The objective was a film height of 9.728 Å (tolerance 0.010 Å) for Sc2GeTe2S2 (single layer), adjusted through the biaxial strain in its plane. Runs were done in Quantum ESPRESSO 7.5 with PBEsol. The calculations could be set up at -1, 0, +1 and +2 % and at no other settings.

Run one was done at 0 % and gave 9.875 Å. The result exceeded the target, and a single run did not show which way to go. A second run at +1 % gave 9.799 Å.

The last two runs, joined by a straight line, indicated about +1.9 %. At +2 %, the closest available, the result was 9.729 Å. The tolerance was met, and the search ended here.